## Finding a crystal with a given formation energy among crystals of space group Immm

Here is our question. Which of 14 crystals of space group Immm has a formation energy of -0.891 eV/atom, within 0.080 eV/atom? We calculate the formation energy for one candidate at a time, using PBE in the unnamed plane-wave code.

We already know the mean nearest-neighbour distance for every candidate from earlier calculations. Here they are.

```
candidate  mean nearest-neighbour distance (Å)
Mn2Ru3                                    2.61
Ti2MoN3                                   2.11
V3WSi8                                    2.56
Sc2InN3                                   2.24
Ta3WSi8                                   2.67
Ni5Pd2                                    2.50
Nb3WSi8                                   2.67
Li2Ag2SO                                  2.10
Co2IrSi6                                  2.34
Mg3Sn2O5                                  2.10
Li2PdS2                                   2.38
W2MoN3                                    2.14
Zr2NbO6                                   2.18
CuAg5Sn2                                  2.82
```

For crystals of space group Immm, a larger mean nearest-neighbour distance mostly goes with a higher formation energy. Earlier results show this. It helps us pick the next candidate. The first candidate is Mg3Sn2O5. Its formation energy comes out as -1.984 eV/atom. The value lies below the target. The next candidate should have a larger mean nearest-neighbour distance. Li2PdS2 has 2.38 Å, and it gives -0.896 eV/atom. This crystal is the one we wanted. The search ends after two runs.